Calculations with r2SCAN+rVV10 in the unnamed code are used to find which of 10 crystals that contain cadmium reaches a formation energy of -0.646 eV/atom, within 0.050 eV/atom. We go through the candidates one by one.

For every candidate, the volume per atom is already known from earlier calculations. Here they are.

| candidate | structure | volume per atom (Å³) |
|---|---|---|
| CdPbI4 | P3m1 | 38.84 |
| CdPbSe2 | P4mm | 27.65 |
| CdS | Cmcm | 21.59 |
| CdPbTe2 | R-3m | 30.75 |
| HfCdO3 | R-3 | 13.00 |
| CdPbS2 | I4/mcm | 22.31 |
| Cd4SiGeSn2O12 | R-3 | 10.86 |
| MgCdPb2O4 | I4mm | 17.52 |
| CdCuPb2O4 | I4mm | 16.63 |
| CdSnO2 | P4/nmm | 15.74 |

Among crystals that contain cadmium, a larger volume per atom has mostly gone with a higher formation energy in earlier results. This helps us decide which candidate to try.

The first candidate is CdPbSe2, which gives -0.422 eV/atom.

The value is above the target. We therefore choose CdPbS2, which has a smaller volume per atom of 22.31 Å³, and obtain -0.660 eV/atom.

That value is near enough to the target, and we stop here with this crystal.